This search covers 12 crystals of space group I-4. The aim is an effective electron mass of 0.87 mₑ, within 0.07 mₑ, calculated with SCAN in VASP, one crystal after another. The band gaps of the candidates come from earlier calculations and are listed below.

| candidate | band gap (eV) |
|---|---|
| AlGaIn2N4 | 1.33 |
| AlPS4 | 2.81 |
| Sc2AlGaN4 | 3.16 |
| Sc2CdS4 | 2.69 |
| BaSrZrSnO6 | 4.74 |
| Ga2CdS4 | 2.68 |
| MgCdGe2As4 | 0.58 |
| Al2CdS4 | 3.36 |
| ZrHfTiGeO8 | 3.59 |
| YGa2InN4 | 1.64 |
| AlPSe4 | 1.73 |
| BaWMoPbO8 | 3.80 |

For crystals of space group I-4, earlier results link a larger band gap to a larger effective electron mass in most cases. That guides which candidate comes next. We start with ZrHfTiGeO8 and get 2.49 mₑ. We need a lower value and turn to AlGaIn2N4, with a smaller band gap of 1.33 eV. It returns 0.14 mₑ. The linear estimate from the last two results points to a band gap near 2.03 eV. The closest remaining candidate is AlPSe4, at 1.73 eV. Result: 0.64 mₑ. Below target, so a larger band gap is next: Ga2CdS4 (2.68 eV) gives 0.23 mₑ. Ga2CdS4 goes the wrong way despite its band gap. The band gap alone does not decide the outcome, and the search goes on. We need a higher value and turn to Sc2AlGaN4, with a larger band gap of 3.16 eV. It returns 1.82 mₑ. A straight line through the last two results puts the target at a band gap of about 2.87 eV. Of the candidates left, AlPS4 comes nearest (2.81 eV) and gives 0.84 mₑ. That settles it. This crystal is the one sought, found after six runs.